# Screening crystals that contain strontium for a target bulk modulus

Here we search for a bulk modulus of 184.82 GPa, within 6.00 GPa, among 12 crystals that contain strontium. Candidates are calculated one at a time with MACE-MPA-0 in MACE 0.3.16.

From earlier calculations we already know the formation energy of every candidate. Here they are:

\begin{tabular}{lr}
\hline
candidate & formation energy (eV/atom) \\
\hline
SrZnO2 (P4/mmm) & -1.90 \\
Sr3Ti2RuO9 (P4/mmm) & -2.83 \\
SrCa3 (Cu3Au type) & 0.01 \\
Sr4BiSb (Cmcm) & -0.79 \\
BaSrNb2O6 (Fm-3m) & -2.91 \\
SrPbSe2 (R-3m) & -1.31 \\
SrLi8CdB4O12 (P2/m) & -2.40 \\
Sr2HgBi2 (Ibam) & -0.66 \\
SrCdAg4O4 (C2) & -0.88 \\
BaSrAl4Ga4 (C2/m) & -0.38 \\
SrCaTa2O6 (P4/mmm) & -2.97 \\
Sr2NbRuO6 (C2/m) & -2.52 \\
\hline
\end{tabular}

Among crystals that contain strontium, earlier results show the bulk modulus mostly falling as the formation energy rises: a higher formation energy usually means a lower bulk modulus. This guides the search.

For Sr2HgBi2, our first candidate, the calculation gives 31.39 GPa. Since we are below the target, we move to a lower formation energy and try SrCaTa2O6, with a formation energy of −2.97 eV/atom. This gives 188.10 GPa. That meets the target of 184.82 GPa within the tolerance, so this is the crystal we wanted.